The search covers 9 crystals that contain silicon and looks for an effective hole mass of 0.19 mₑ, allowing 0.02 mₑ. Candidates are calculated singly with GLLB-SC, using GPAW. A prior relaxation with PBE provided the crystal structures on which these calculations are based. As a starting point, the workflow draws on earlier calculations of the band gap, listed here for every candidate.

| candidate | structure | band gap (eV) |
|---|---|---|
| SiGe | zinc blende | 1.03 |
| Si3GeC2 | C222_1 | 0.88 |
| Si4SnC5 | P3m1 | 1.66 |
| SiSnC2 | P6_3mc | 2.10 |
| SiSn3C4 | P-43m | 2.36 |
| Si5SnC6 | P31m | 4.05 |
| ZrSi5C6 | P3m1 | 1.56 |
| Si3Ge3SnC | Cm | 0.45 |
| SiPbO3 | cubic perovskite | 3.17 |

For crystals that contain silicon, a larger band gap has mostly been found together with a larger effective hole mass in earlier results. The search uses this to decide which candidate to calculate next.

For SiSnC2, the first crystal calculated, the effective hole mass is 0.50 mₑ. With the last result too high, Si3Ge3SnC is chosen next for its smaller band gap of 0.45 eV. Its calculation gives 0.18 mₑ. With this value the crystal meets the requirement, and no further candidates need to be calculated.